Among 9 crystals that contain sulfur, the aim is to find one whose minimum direct gap is 1.822 eV, within 0.100 eV. Each candidate is calculated in turn with r2SCAN using VASP. The calculations start from structures that had already been relaxed with HSE06+D3.

For each candidate, the mean atomic mass is already known:

```
candidate    structure  mean atomic mass (u)
SO2               Aea2                  21.4
H2C9S2I2N2         P-1                  26.8
Hf2TiSe5S         P3m1                  92.4
SnS2              R-3m                  60.9
Bi6Te3Se4S2         Cm                 134.4
H3C4S3N         P2_1/c                  14.7
WS2           P6_3/mmc                  82.7
SiS2            P2_1/c                  30.7
H4CSN2         P-42_1m                   9.5
```

Earlier results for crystals that contain sulfur show that those with a higher mean atomic mass mostly have a smaller minimum direct gap. This guides the choice of the next candidate.

For the first candidate, Bi6Te3Se4S2, the result is 1.315 eV. That is too low, so a crystal with a lower mean atomic mass comes next: Hf2TiSe5S, whose mean atomic mass is 92.4 u. It gives 0.368 eV. This step, to Hf2TiSe5S, went against the rule of thumb and away from the target. The mean atomic mass is therefore not everything, and the search continues. Since the value is too low, the search turns to a lower mean atomic mass, choosing SnS2 (60.9 u). It gives 1.801 eV. Since the value is within the tolerance, this crystal is the answer, and no further crystals need to be checked.